# Selecting crystals that contain oxygen by their effective electron mass: a worked example

We search 8 crystals that contain oxygen for one with an effective electron mass of 0.33 mₑ, within 0.01 mₑ. One candidate at a time is calculated with PBE in GPAW. The crystal structures were relaxed beforehand with a different method, rev-vdW-DF2.

The table below lists the band gap for each candidate. These values come from earlier calculations.

| candidate | band gap (eV) |
|---|---|
| LiAsO2 (P4mm) | 1.286 |
| MgGeO2 (Cmc2_1) | 1.822 |
| Ge2O3 (Cmcm) | 2.264 |
| SnO (Pmn2_1) | 1.365 |
| Sb2TeO2 (R3m) | 0.334 |
| GePbO2 (Cmc2_1) | 1.534 |
| LiBiO2 (P4mm) | 1.519 |
| As2TeO2 (R3m) | 0.301 |

For crystals that contain oxygen, earlier results give a useful rule: when the band gap is larger, the effective electron mass is mostly larger too. The choice below follows this rule.

Candidate 1 is MgGeO2, with a calculated effective electron mass of 0.41 mₑ. This is too high, so the next candidate should have a smaller band gap. We take GePbO2, whose band gap is 1.534 eV. It gives 0.35 mₑ. Linear estimate: a band gap of about 1.438 eV. Nearest candidate left: SnO, with 1.365 eV. Result: 0.33 mₑ. The value is within the tolerance. This crystal is therefore the one sought, and the search ends after three runs.